Finding the biaxial strain in the (11-20) plane at which RbYS2 (R-3m) reaches a target density

Goal: find the biaxial strain in the (11-20) plane that gives RbYS2 (R-3m) a density of 3.616 g/cm³, to within 0.010 g/cm³. Method: PBEsol in SIESTA 5.4.2. The setting is limited to a fixed set. It can take -2, -1, 0, +1 and +2 %, and nothing in between.

The first run is at +1 %. It gives 3.676 g/cm³.
The value so far is too high. Since stretching a crystal usually lowers its density, the next setting is +2 %. It gives 3.622 g/cm³.
The result lies within the tolerance, so the search is over.